Using SIESTA with PBE, we search for the pressure that brings the lattice parameter b of NiPtSi2 (Pmc2_1) to 5.7819 Å within 0.0080 Å. No setting other than 0, 5, 10 and 15 GPa can be sampled.

At 0 GPa, the initial calculation yields 5.8854 Å.

5 GPa is chosen next because the value is too high and pressure usually shortens the lattice parameters. This run gives 5.8300 Å.

A linear estimate from the last two points places the target near 9.3 GPa. We run the closest setting, 10 GPa, and obtain 5.7801 Å.

This lies within the tolerance, and the search ends after three runs.